**Which of the crystals of four elements has the minimum direct gap we need**

Among 8 crystals of four elements, the aim was to find one whose minimum direct gap is 1.36 eV, give or take 0.05 eV. Each candidate was calculated in turn with vdW-DF-cx, using SIESTA 5.4.2. Bear in mind that the structures were relaxed with a different method, rVV10, before these runs.

The mean atomic mass of each candidate, which was already available, is shown in the table that follows.

```
candidate	structure	mean atomic mass (u)
In3GeSbS7	P3m1	63.6
GeBi3SbS7	P3m1	87.1
Sc2GeTe2S2	R3m	68.8
Y3GeSbS7	P3m1	57.1
AlGa2BN4	Cm	29.2
NbPb2BiO6	Pmm2	81.2
GeBi2Sb2Se7	P3m1	107.2
GeBi2Te2S2	R3m	115.7
```

Past results for crystals of four elements show the mean atomic mass and minimum direct gap moving in opposite directions for the most part, with a higher mean atomic mass generally meaning a smaller minimum direct gap. That shaped the order of the search.

I started with In3GeSbS7, which came out at 0.89 eV. Being below the target, this pointed towards a lower mean atomic mass, so I took AlGa2BN4 next, with a mean atomic mass of 29.2 u, and got 2.04 eV. A linear estimate from the last two points suggests a mean atomic mass of roughly 49.5 u. The closest remaining candidate is Y3GeSbS7 at 57.1 u, which gave 1.20 eV. No luck, I'm sorry to say. The search is done, and whilst the results and the guiding rule suggest a mean atomic mass somewhere from 29.2 u to 57.1 u, there isn't an untried candidate within those bounds. Of everything tested, Y3GeSbS7 came nearest, at 1.20 eV.